# Matching a wanted maximum zone-centre phonon frequency without LO shift within a set of crystals of space group P6/mmm

This search looks among 10 crystals of space group P6/mmm for one with a maximum zone-centre phonon frequency without LO shift of 677 cm⁻¹, within 20 cm⁻¹. Candidates are calculated one by one with PBEsol in the unnamed code.

The table below shows the volume per atom for each candidate. The values come from earlier calculations.

```
candidate  volume per atom (Å³)
HfB2                       9.73
ThGa2                     21.55
ZrB2                      10.08
CeYCo6B4                  10.60
ScNbB4                     9.34
Ni3CuSn2                  15.67
TaB2                       9.03
BaGa2                     27.75
Cu2Mo                     12.59
HfAl2                     17.27
```

Earlier results for crystals of space group P6/mmm show a trend. Those with a larger volume per atom mostly have a lower maximum zone-centre phonon frequency without LO shift. We use this to guide the choice.

The first candidate is ZrB2. Its maximum zone-centre phonon frequency without LO shift comes out at 786 cm⁻¹. The result is above the target. The next choice is Cu2Mo, with a larger volume per atom of 12.59 Å³. It gives 259 cm⁻¹. A straight line through the last two results puts the target at a volume per atom of about 10.60 Å³. Of the candidates left, CeYCo6B4 comes nearest, with 10.60 Å³. It gives 665 cm⁻¹. This is the crystal we were looking for. No more candidates are needed.